# AlN (wurtzite): finding the biaxial strain in the (0001) plane that gives the wanted density

The task: find the biaxial strain in the (0001) plane at which AlN (wurtzite) has a density of 3.30 g/cm³, within 0.01 g/cm³. We use PBE+D4 in VASP 6.6.1 for each run. Only a fixed set of settings can be run: -1, -0.5, 0, +0.5 and +1 %.

First run: at 0 %, we get 3.28 g/cm³. The last value was too low. Since stretching a crystal usually lowers its density, the right move is toward −1 %. The result there is 3.33 g/cm³.

Using a straight line through the last two runs, we expect the target near −0.40 %. The closest setting is −0.5 %, and it gives 3.30 g/cm³. This is close enough to the target of 3.30 g/cm³, and we stop after three runs.